Calculations with PET-OMat-S in UPET are used to find which of 8 films with (10-10) faces has a surface energy of 1.33 J/m² to within 0.06 J/m², treating one candidate at a time.

Earlier calculations provide the mean nearest-neighbour distance for every candidate. These values are given in the following table.

| candidate | crystal structure | film | mean nearest-neighbour distance (Å) |
|---|---|---|---|
| TiWGe(10-10) | P-62m | 6.1 Å | 2.548 |
| Ta5NbN6(10-10) | P-62m | 9.0 Å | 2.046 |
| LaY(10-10) | R-3m | 4.2 Å | 3.504 |
| TiCrC2(10-10) | R-3m | 3.4 Å | 1.968 |
| CdSn2Te3(10-10) | P-3m1 | 3.9 Å | 2.872 |
| Hf(10-10) | hcp | 10.9 Å | 3.088 |
| MgGaAu2(10-10) | P6_3/mmc | 11.4 Å | 2.677 |
| HfSi(10-10) | NiAs type | 12.9 Å | 2.686 |

The choice of the next candidate is guided by earlier results for films with (10-10) faces, in which a larger mean nearest-neighbour distance is mostly accompanied by a lower surface energy.

Beginning with Ta5NbN6(10-10), the calculation yields a surface energy of 2.81 J/m².

The result lies above the target. Moving to a larger mean nearest-neighbour distance, the next candidate is CdSn2Te3(10-10) (2.872 Å), which gives 0.26 J/m².

A straight line through the last two results puts the target at a mean nearest-neighbour distance of about 2.525 Å. Of the remaining candidates, TiWGe(10-10) comes closest (2.548 Å), and it gives 2.13 J/m².

On a linear estimate from the last two results, the target corresponds to a mean nearest-neighbour distance of about 2.687 Å. The nearest remaining candidate is HfSi(10-10), with 2.686 Å. It gives 1.29 J/m².

This lies within the tolerance, and the crystal is accordingly the one being looked for.